Which of the crystals of space group Pnma has the wanted band gap

Among 9 crystals of space group Pnma, one with a band gap of 3.503 eV, within 0.200 eV, is sought. Calculations with PBEsol in ABINIT are run one candidate at a time. We start from known values of the mean nearest-neighbour distance. Earlier calculations give them for all candidates, as listed below.

\begin{tabular}{lr}
\hline
candidate & mean nearest-neighbour distance (Å) \\
\hline
PdB & 2.030 \\
NaLiO & 2.114 \\
CuPSe & 2.225 \\
CsClO3 & 1.822 \\
LiClO3 & 1.604 \\
YNi & 2.660 \\
SrZrO3 & 2.172 \\
HfPtSi & 2.549 \\
MgGeO3 & 1.925 \\
\hline
\end{tabular}

We choose candidates using a trend in earlier results for crystals of space group Pnma. In these, the band gap is mostly smaller when the mean nearest-neighbour distance is larger.

The first candidate is CsClO3. Its band gap comes out at 5.553 eV. Since the value is too high, we move to a larger mean nearest-neighbour distance. The candidate is NaLiO (2.114 Å), which gives 3.637 eV. This is the crystal we were looking for. No more candidates are needed.